**Which strain along [1-100] under uniaxial stress gives SiC (P3m1) the wanted extinction coefficient at 193 nm**

Using EV93 in VASP, I searched for the strain along [1-100] under uniaxial stress at which SiC (P3m1) has an extinction coefficient at 193 nm of 1.66, to within 0.01. I used structures relaxed with HSE06 as input for these calculations. The available runs cover -2, -1, 0, +1 and +2 % and nothing in between.

At -2 % the result is 1.51.

My first run used a setting at one end of the available range, and the value came out too low. That left only the settings on one side. I ran 0 % next, and it gave 1.59.

Drawing a straight line through the last two results puts the target at about +1.7 %. At +2 %, the nearest setting I can use, the result is 1.72.

A straight line through the last two runs reaches the target at about +1.1 %. The nearest setting available is +1 %, which gives 1.66.

This result meets the target within the tolerance, and four runs were enough.